# The bulk modulus across crystals of two elements and the choice of a candidate

In this protocol the bulk modulus of 14 crystals of two elements is calculated one crystal after the other with BLYP in SIESTA until one of them reaches 182 GPa within 7 GPa.

The starting point is the volume per atom of the candidates, taken from earlier calculations and given in the following table.

| candidate | structure | volume per atom (Å³) |
|---|---|---|
| SrF2 | fluorite | 17.282 |
| VIr | P4/mmm | 14.448 |
| AlN | NiAs type | 8.974 |
| YIr | CsCl type | 21.000 |
| NiSi | CsCl type | 12.081 |
| AlNi | CsCl type | 12.636 |
| YF3 | ReO3 type | 21.341 |
| YAu | CsCl type | 23.729 |
| AlN | rock salt | 8.773 |
| LiMg | CsCl type | 20.462 |
| NiSi | P2_13 | 12.177 |
| Si3N4 | I-43d | 10.087 |
| ScN | rock salt | 11.866 |
| TiN | rock salt | 9.984 |

Earlier results for crystals of two elements show that those with a larger volume per atom mostly have a lower bulk modulus, and this guides the choice of the next candidate.

The calculation for AlN (rock salt), the first candidate, yields 224 GPa. The result is above the target, so we continue with ScN, a candidate with a larger volume per atom (11.866 Å³), and obtain 184 GPa. The crystal therefore matches the target within the tolerance and is the one the search was looking for.